The task is to find, among 10 crystals that contain germanium, a crystal whose maximum zone-centre phonon frequency without LO shift is 743 cm⁻¹ within 20 cm⁻¹. The calculations use PBE in VASP 6.6.1. They are done one candidate at a time.

The following table lists the mean nearest-neighbour distance of the candidates. All values come from earlier calculations.

| candidate | mean nearest-neighbour distance (Å) |
|---|---|
| Mg2TiGeO6 (R3) | 1.918 |
| RuGe (CsCl type) | 2.629 |
| Y2SiGeO7 (Cm) | 1.795 |
| HfGeO4 (Cmmm) | 1.959 |
| Al2Ge (CdI2 type) | 2.841 |
| Si2GeSn (Pm) | 2.453 |
| NiRuSiGe (P2_1) | 2.419 |
| ZrGe2Sn (P-4m2) | 2.686 |
| HgGeAsN (P3m1) | 2.130 |
| SiGe (P-3m1) | 2.411 |

For crystals that contain germanium, mean nearest-neighbour distance and maximum zone-centre phonon frequency without LO shift tend to move in opposite directions. A larger mean nearest-neighbour distance mostly means a lower maximum zone-centre phonon frequency without LO shift. This trend steers the search. We start with SiGe. The result is 466 cm⁻¹. Too low. The next choice is HfGeO4, whose mean nearest-neighbour distance is smaller, at 1.959 Å. Its result is 774 cm⁻¹. The last result is too high. So the next candidate has a larger mean nearest-neighbour distance: HgGeAsN, at 2.130 Å. It gives 628 cm⁻¹. The search ends here without a match. From the results so far and the rule that guided the search, the wanted crystal should have a mean nearest-neighbour distance between 1.959 Å and 2.130 Å. None of the untried candidates has a mean nearest-neighbour distance in that range. The closest result was that of HfGeO4, at 774 cm⁻¹.